At which biaxial strain in its plane does the ionisation energy of GaInSeS (single layer) reach 6.0 eV, within 0.1 eV? PBEsol calculations in GPAW 26.7.0 answer this. Runs are possible at -1.5, -0.75, 0 and +0.75 %, and at no other setting.

We start at 0 % and obtain 5.8 eV. Since the value is too low and the direction unknown, we add a run at +0.75 %. It returns 6.0 eV. The search ends at +0.75 %, where the value of 6.0 eV meets the target, after two runs.